We want an ionisation energy of 5.910 eV for Al6Se5S (single layer), within 0.005 eV. The setting to change is the biaxial strain in its plane. All runs are PBEsol calculations in GPAW. The available settings are 0, +0.5, +1 and +2 %. Runs at any other setting are not possible.

We start at +2 %. The result is 5.859 eV.

We started at an extreme setting. The value there is too low. This leaves settings on one side only. Next comes +0.5 %, with a result of 5.929 eV.

A straight line through the last two runs reaches the target at about +0.91 %. The nearest available setting is +1 %. It gives 5.908 eV.

This meets the target. The search is over after three runs.